The goal is the pressure at which H4SeCN2 (Pmc2_1) has a band gap of 2.983 eV, to within 0.010 eV. Each run uses r2SCAN+D3(BJ) in the unnamed code. Calculations can be done for 0, 1, 2 and 3 GPa and for no other setting.

At 0 GPa, the result is 3.211 eV. The value from the first run is too high. That run used an extreme setting, so every remaining setting lies on one side. We try 1 GPa next and get 3.133 eV. The linear estimate from the last two runs is about 2.9 GPa. We take 3 GPa, the nearest available, and obtain 2.980 eV. This meets the target, 2.983 eV, within the tolerance. The search took three runs.